Which biaxial strain in the (001) plane gives ZrTi3O8 (P1) an in-plane stress of 1.86 GPa, within 0.20 GPa? Runs with SevenNet-l3i5 in SevenNet are carried out until this is settled. The setup permits calculations at -1, -0.5, +0.5 and +1 %, and no other values can be chosen.

The run at -1 % serves as a starting point and gives -1.97 GPa. The value obtained so far is too low. Since more stretching needs more tensile stress, the next run uses +0.5 %, which gives 0.87 GPa. According to a straight line through the last two points, the target lies at roughly +1.02 %. At +1 %, the nearest available setting, the value is 1.78 GPa. This result lies within the tolerance of the target, and the search ends here.

The following table records each of the preceding runs, arranged in the order in which they were made.

```
strain (%)  in-plane stress (GPa)
-1                          -1.97
0.5                          0.87
1                            1.78
```